Looking through crystals of three elements for a crystal with a given density

Which of 12 crystals of three elements has a density of 3.428 g/cm³, within 0.200 g/cm³? We calculate the density one candidate at a time with LDA in Quantum ESPRESSO. Below, each candidate is listed with its mean atomic mass, which we already know.

| candidate | structure | mean atomic mass (u) |
|---|---|---|
| ZrTi4N5 | R-3m | 35.3 |
| CoCuW | P3_112 | 102.1 |
| In3BP4 | P-43m | 59.9 |
| Sc2SeO2 | I4/mmm | 40.2 |
| AlCuO2 | R-3m | 30.6 |
| LaNi2Si2 | I4/mmm | 62.5 |
| MgNi3Si | Pm-3m | 45.7 |
| HfSiC2 | Pm | 57.6 |
| LiFeS2 | P-3m1 | 31.7 |
| TiTaAl4 | Amm2 | 56.1 |
| Al3As2P | P3m1 | 43.6 |
| ScBN2 | P-6m2 | 20.9 |

In earlier results for crystals of three elements, mean atomic mass and density mostly rise together: a higher mean atomic mass tends to mean a higher density.

Our first calculation is for Sc2SeO2, and it gives a density of 4.796 g/cm³. With the result above the target, the next choice is AlCuO2, which has a lower mean atomic mass of 30.6 u. Its result is 5.279 g/cm³. This time the rule of thumb fails: AlCuO2 takes us further from the target, which shows that the mean atomic mass alone does not decide the outcome. We continue. Since the result is above the target, we pick a crystal with a lower mean atomic mass, namely ScBN2 (20.9 u). It gives 3.365 g/cm³. This is close enough, so the search ends with this crystal after three runs.